At which share of Sc replaced by In does the volume per atom of CuScO2 (R-3m) reach 13.10 Å³, within 0.06 Å³? Calculations with LDA in CP2K are used to answer this question. Within this study, a crystal can be computed at 0, 33.3, 66.7 and 100 % only.

The first run, at 100 %, gives 13.45 Å³.

Since the first run already used an extreme setting and its result came out too high, there was no choice about the direction of the next step. That step was 66.7 %, with a result of 13.08 Å³. This meets the target within the tolerance, and two runs were needed in all.